The question is which biaxial strain in its plane brings the mean nearest-neighbour distance of Bi2Te2Se (single layer) to 3.068 Å, with a tolerance of 0.001 Å. It is answered with PET-MAD-S 1.6 calculations in UPET 0.3.1. No runs can be made at settings other than -0.75, 0, +0.75 and +1.5 %.

The first run, at 0 %, gives 3.062 Å. So far the result is too low. It is known that stretching a crystal usually moves its atoms apart. This points to +0.75 % as the next setting, and it gives 3.068 Å. The value falls inside the tolerance, which ends the search.